# LaYO3 (P3m1): solving for the biaxial strain in the (0001) plane at a given band gap

The task is to find the biaxial strain in the (0001) plane that puts the band gap of LaYO3 (P3m1) at 4.030 eV, with a tolerance of 0.010 eV. We calculate with PBE, using VASP. The available settings are -1.2, 0, +1.2 and +2.4 %. There are no runs at any other setting.

At -1.2 %, the result is 4.095 eV. Too high at an extreme setting means the search can only move one way. The next run uses +1.2 % and returns 3.957 eV. On a straight line through the last two results, the target sits at about -0.1 %. At 0 %, the nearest setting, we get 4.025 eV. 0 % gives 4.025 eV, which meets the target of 4.030 eV. That took three runs.